PBEsol calculations in Quantum ESPRESSO, one candidate at a time, are used to find which of 9 crystals that contain magnesium reaches a band gap of 0.8 eV within 0.1 eV.

Previously calculated formation energies of the candidates are given below.

| candidate | structure | formation energy (eV/atom) |
|---|---|---|
| MgHfO3 | I4/mcm | −2.9455 |
| Mg5Zn2O7 | Immm | −2.3839 |
| MgZnCdS3 | P3m1 | −0.9349 |
| MgZn2CdO4 | I-42m | −1.6362 |
| Mg2ZrTiO6 | I4/m | −2.8130 |
| MgGeSeS | R3m | −0.7681 |
| Mg2In2HgSn | Pm | −0.1165 |
| MgGa2O4 | R3m | −2.1960 |
| MgMn4S6 | R-3 | −0.7345 |

Earlier results show that crystals that contain magnesium with a higher formation energy mostly have a smaller band gap. The selection follows this trend. The first candidate, Mg5Zn2O7, gives 2.5 eV. Since the value lies above the target, we turn to MgGeSeS, whose formation energy is higher at −0.7681 eV/atom. It gives 0.8 eV. This crystal meets the target of 0.8 eV, ending the search after two runs.